Using PBE+D3 in GPAW 26.7.0, the band gap was calculated for one candidate at a time, to find which of 15 crystals that contain gallium reaches 0.472 eV, within 0.070 eV.

Below, each candidate is listed with its formation energy as found in earlier calculations.

| candidate | formation energy (eV/atom) |
|---|---|
| Ga4Bi2SbP (I-42m) | -0.11 |
| MgGa3InCdO8 (R3m) | -1.90 |
| GaInSeS (R3m) | -0.61 |
| SrAl3Ga (Cmme) | -0.30 |
| Ga3InSb4 (P-43m) | -0.15 |
| Ga4Te3S (P3m1) | -0.41 |
| GaSe (P6_3mc) | -0.61 |
| Ga3SbP2 (P3m1) | -0.28 |
| Li3Al2GaO6 (C2/m) | -2.36 |
| GaS (P6_3mc) | -0.73 |
| GaP (R-3m) | -0.32 |
| AlGa2InAs4 (Pm) | -0.35 |
| AlGaSbAs (P3m1) | -0.23 |
| AlGaPN (P3m1) | -0.38 |
| Li2GaPb (P4/mmm) | -0.29 |

For crystals that contain gallium, previous calculations suggest a simple rule: where the formation energy is higher, the band gap is mostly smaller. The next candidate is picked accordingly. A first calculation for Ga3SbP2 yields a band gap of 0.000 eV. The value falls short, which points to a crystal with a lower formation energy. Next is GaInSeS (-0.61 eV/atom), giving 0.712 eV. A linear estimate from the last two results points to a formation energy near -0.50 eV/atom. The closest remaining candidate is Ga4Te3S, at -0.41 eV/atom, which yields 0.487 eV. The search is finished: this is the crystal that was sought, found after three runs.